Which biaxial strain in the (0001) plane gives GaInO3 (R3c) a refractive index of 2.157, to within 0.006? We find out by calculating with PBEsol in VASP. We can only run calculations at -3, -1.5, 0, +1.5 and +3 %, so those are the settings we have to work with.

At 0 %, our first calculation gives 2.187.

That lands above the target. To see which way to go, we run a second time at -1.5 % and get 2.160. We now hit 2.157 within the tolerance, which finishes the search after two runs.